# Crystals that contain carbon screened for density

Which of 14 crystals that contain carbon has a density of 6.740 g/cm³, within 0.400 g/cm³? The density is calculated with PET-MAD-S 1.6 in UPET 0.3.1, one candidate at a time.

The mean atomic mass of each candidate, known beforehand, is listed here.

| candidate | mean atomic mass (u) |
|---|---|
| HfTiCN (R3m) | 63.1 |
| Si4Ge3C (P-43m) | 42.8 |
| CO2 (P4_12_12) | 14.7 |
| Zr4HgGeC2 (P-6m2) | 82.8 |
| Ge2Sn5C (Pm) | 93.9 |
| BC2N (Pmm2) | 12.2 |
| ZrHf3CN3 (R3m) | 85.1 |
| Ta4MoC5 (R-3m) | 88.0 |
| HfC (P6_3mc) | 95.3 |
| HfSi4C5 (I-4) | 35.1 |
| Al3BC3 (P6_3/mmc) | 18.3 |
| Zn4CI4 (I4/mmm) | 86.8 |
| Hg2C (antifluorite) | 137.7 |
| In2CS (R3m) | 68.4 |

The search draws on a trend seen earlier for crystals that contain carbon: a higher mean atomic mass mostly comes with a higher density. Candidate 1, ZrHf3CN3, yields 11.775 g/cm³. Since the value is above the target, the next candidate has a lower mean atomic mass: Si4Ge3C at 42.8 u, giving 3.952 g/cm³. From a straight line through the last two points, the target lies at a mean atomic mass of about 57.9 u, so HfTiCN, the nearest remaining candidate at 63.1 u, is next and gives 9.537 g/cm³. No untried candidate has a mean atomic mass between 42.8 u and 63.1 u, the range that the results and the search rule point to. The search therefore ends without a result after three runs. The closest computed value was Si4Ge3C's, 3.952 g/cm³.